We look for the thickness of a film with (11-20) faces that brings the minimum direct gap of MgZn2O3 (P3m1) to 1.768 eV, with a tolerance of 0.010 eV. The calculations use LDA as implemented in Quantum ESPRESSO 7.5. We can run calculations at 4.8, 6.4, 8 and 9.6 Å, and at no other settings.

The search begins at 9.6 Å, with a result of 1.694 eV. Next came 8 Å, which gave 1.763 eV. It was chosen because the first run, made at the outermost setting, had produced a value that was too low, leaving only the settings on one side. Since this lies within the tolerance, no further runs are needed.